In this section I look among 10 crystals of space group P3m1 for one whose mean nearest-neighbour distance is 2.5782 Å, to within 0.0200 Å. Each candidate was calculated in turn with RPBE+D3, using GPAW 26.7.0. The candidates and their known mean atomic masses are as follows.

| candidate | mean atomic mass (u) |
|---|---|
| Be2BiCl | 66 |
| SiPbP2 | 74 |
| SnPbP2 | 97 |
| Al2PN | 25 |
| AlGa2BAs2N2 | 44 |
| Ga4TeSe2S | 75 |
| SiSnC2 | 43 |
| AlGa2InAs2N2 | 57 |
| CuAg2Br2Cl | 79 |
| Mg2PBr | 40 |

To choose among the candidates, I rely on a trend seen in earlier results for crystals of space group P3m1: where the mean atomic mass is higher, the mean nearest-neighbour distance is mostly larger as well.

1. The first candidate is SiSnC2, with a mean nearest-neighbour distance of 1.9661 Å.
2. This is too low, so I turned to a crystal with a higher mean atomic mass: SnPbP2, whose mean atomic mass is 97 u. It gives 2.5843 Å.

This crystal is the one sought, and two runs were enough to find it.